The aim of this series of runs is to find the pressure at which the lattice parameter c of HfSe2 (CdI2 type) reaches 6.00 Å, within 0.02 Å. Each run is an r2SCAN+D3(BJ) calculation in the unnamed plane-wave code. Runs can be carried out at 0, 1, 2, 3 and 4 GPa and at no other settings.

A first calculation at 1 GPa returns 6.08 Å. The result up to here was too high. Given that pressure usually shortens the lattice parameters, the appropriate next setting was 2 GPa, and it gave 6.00 Å. This is within the tolerance of the target, so the search ended here after two runs.